## Finding the biaxial strain in the (100) plane that gives AlIn2Sb2As (Imm2) a chosen mean nearest-neighbour distance

For AlIn2Sb2As (Imm2), we look for the biaxial strain in the (100) plane at which the mean nearest-neighbour distance comes to 2.6353 Å, within 0.0020 Å. Each run is a calculation with PBE+D4 in CP2K. Calculations are available only at the following settings: 0, +1.2, +2.4 and +3.6 %.

The first run, at 0 %, gives 2.6205 Å. The value so far is too low. Since stretching a crystal usually moves its atoms apart, the next setting should lie on the side this indicates, so we try +1.2 %. It gives 2.6360 Å. This lies close enough to the target, and we stop here. For exactly 2.6353 Å, interpolation between the runs gives about +1.15 %.